For AuPdSn8 (C222), we ask which biaxial strain in the (001) plane gives a strain normal to the plane of 1.28 %, with a tolerance of 0.10 %, and answer it with PBEsol runs in VASP. Runs can be performed at -1.5, -0.75, +0.75 and +1.5 %, but not at any intermediate setting.

We start at +0.75 %, which gives -0.68 %.
Given that a crystal that is stretched in a plane usually gets thinner across it, we step from a result that is too low to -0.75 %. There we find 0.60 %.
A linear estimate from the last two results points to about -1.55 %, so we run at -1.5 % and obtain 1.32 %.
The result falls within the tolerance, and no further runs are needed.